Which of 10 crystals of space group Pm that contain phosphorus has a longitudinal speed of sound of 6.3 km/s, within 0.1 km/s? We calculate the longitudinal speed of sound one candidate at a time with PET-MAD-S 1.6 in UPET. For each candidate we already know the mean atomic mass, as listed below.

| candidate | mean atomic mass (u) |
|---|---|
| AlGaPN | 35.42 |
| Al5InAs5P | 54.61 |
| In2AsP | 83.88 |
| Ga3In3Sb5P | 99.45 |
| Ga4Sb2AsP | 78.54 |
| LuSbPNF2 | 63.28 |
| Al2In2Sb2AsP | 79.13 |
| Al4In2As5P | 61.93 |
| Y2GaBP4 | 47.78 |
| GaIn3SbP3 | 78.61 |

Among crystals of space group Pm that contain phosphorus, a higher mean atomic mass mostly goes with a lower longitudinal speed of sound, according to earlier results. This guides which candidate we try.

The first candidate is Al5InAs5P, and its longitudinal speed of sound comes out as 5.5 km/s. Too low, so we pick AlGaPN, with a lower mean atomic mass of 35.42 u, and get 7.2 km/s. From the last two points, a straight line gave about 45.58 u for the mean atomic mass at the target. Y2GaBP4, with 47.78 u, was nearest among those left and gave 6.3 km/s. The search therefore ends with this crystal as the one we are looking for.